# Tuning the volume per atom of Ba3TiO5 (I4/mcm) by biaxial strain in the (110) plane

This search looks for the biaxial strain in the (110) plane that brings the volume per atom of Ba3TiO5 (I4/mcm) to 18.55 Å³. A deviation of up to 0.02 Å³ is accepted. All runs use PBE in VASP. Calculations could be carried out at -1, -0.5, 0, +0.5 and +1 % and at no other settings.

The first run, at 0 %, gives 18.34 Å³.

The value obtained so far is too low. Since stretching a crystal usually gives it more volume, the search moves to +1 %. This run gives 18.55 Å³.

This is close enough to the target value of 18.55 Å³. The search therefore ends.